### Search over strain along [010] under uniaxial stress for a target volume per atom of ZrTiO4 (Pmmm)

At which strain along [010] under uniaxial stress does the volume per atom of ZrTiO4 (Pmmm) come to 11.57 Å³, to within 0.02 Å³? Calculations with rigid-ion Morse in LAMMPS are used to find out. Permitted settings for the runs: -2.4, -1.2, 0, +1.2 and +2.4 %.

The first run, at 0 %, gives 11.75 Å³. The last value is too high. Because stretching a crystal usually gives it more volume, the search moves to -1.2 %. The result there is 11.66 Å³. The linear estimate is -2.4 %. The next run is therefore at -2.4 %, and it gives 11.57 Å³. This is within the tolerance, and the search ends.